I want to find which of 10 crystals that contain zinc has a static permittivity of 9.35, within 0.30. I calculate the static permittivity for one candidate at a time with LDA in Quantum ESPRESSO 7.5.

The minimum direct gap for every candidate is known from previous runs. Here they are:

```
candidate    structure  minimum direct gap (eV)
ZnS        zinc blende                    2.124
MgZnO2          P4/mmm                    3.179
Zn2SeS            P3m1                    1.461
MgZnO2            R-3m                    3.257
Mg5ZnO6          P-3m1                    3.751
Mg3ZnO4         P4/mmm                    3.870
Mg2ZnO3          P-3m1                    3.464
CdZnS2           P-4m2                    1.327
MgZnO2           P-4m2                    2.045
Ca5ZnO6          P-3m1                    3.576
```

Earlier results for crystals that contain zinc show that those with a larger minimum direct gap mostly have a higher static permittivity. I use this to choose the next candidate. I started with Mg3ZnO4 and got 12.24. To bring the value down I chose MgZnO2 (P4/mmm), whose minimum direct gap of 3.179 eV is smaller. Its result is 15.60. I expected MgZnO2 (P4/mmm) to come closer, but it moved away. The minimum direct gap does not tell the whole story. To bring the value down I chose Zn2SeS, whose minimum direct gap of 1.461 eV is smaller. Its result is 9.33. Good enough: this crystal meets the target, and it took three runs.